We want a crystal with a maximum gap near the Fermi level of 1.55 eV, give or take 0.10 eV, from a set of 13 point defects in crystals that contain silicon. Each candidate gets its own PBE calculation in Quantum ESPRESSO 7.5. Earlier calculations give the distance to the site's neighbours for each candidate:

<table>
<tr><th>candidate</th><th>crystal structure</th><th>defect</th><th>mean distance to neighbours (Å)</th></tr>
<tr><td>TaInSi2O8</td><td>I-4m2</td><td>Ti-doped, cell of 48 atoms</td><td>2.175</td></tr>
<tr><td>Si6GeC5</td><td>P31m</td><td>Pb-doped, cell of 36 atoms</td><td>2.280</td></tr>
<tr><td>MgSiO3</td><td>Imm2</td><td>Al-doped, cell of 30 atoms</td><td>1.895</td></tr>
<tr><td>SiO2</td><td>P4_12_12</td><td>12.5% Sb</td><td>1.998</td></tr>
<tr><td>LuYSi2O7</td><td>C2</td><td>4.76% N</td><td>1.713</td></tr>
<tr><td>Ge2SiN4</td><td>P2_1/m</td><td>C-doped, cell of 28 atoms</td><td>1.864</td></tr>
<tr><td>TiSiC2</td><td>P3m1</td><td>Sc-doped, cell of 36 atoms</td><td>2.182</td></tr>
<tr><td>Si3N4</td><td>I-43d</td><td>8.33% Al</td><td>1.871</td></tr>
<tr><td>SiGeN2O</td><td>Cm</td><td>Al-doped, cell of 30 atoms</td><td>1.831</td></tr>
<tr><td>Si2Ge</td><td>P3m1</td><td>Al-doped, cell of 24 atoms</td><td>2.439</td></tr>
<tr><td>Si3Ge3N8</td><td>P-6</td><td>O-doped, cell of 28 atoms</td><td>1.829</td></tr>
<tr><td>Zr2HfSiO8</td><td>Cmmm</td><td>Nb-doped, cell of 48 atoms</td><td>2.082</td></tr>
<tr><td>Si3GeSn2N8</td><td>Pm</td><td>12.5% C</td><td>1.957</td></tr>
</table>

Among point defects in crystals that contain silicon, a larger distance to the site's neighbours has mostly gone with a smaller maximum gap near the Fermi level in earlier results. That guides the choice here.

For SiO2 with 12.5% Sb, the first candidate, the calculation gives 3.26 eV.

That is too high, so next is a crystal with a larger distance to the site's neighbours. This is Pb-doped Si6GeC5, at 2.280 Å, and it gives 1.17 eV.

Drawing a straight line through the last two results, the target should lie near a distance to the site's neighbours of 2.229 Å. The closest remaining candidate is Sc-doped TiSiC2 (2.182 Å), which gave 0.73 eV.

The result for Sc-doped TiSiC2 moved away from the target, against the rule of thumb. So the distance to the site's neighbours is not all that counts. Since the result is too low, we turn to Nb-doped Zr2HfSiO8, which has a smaller distance to the site's neighbours (2.082 Å). It gives 1.58 eV.

That matches 1.55 eV within the tolerance, so this is our crystal.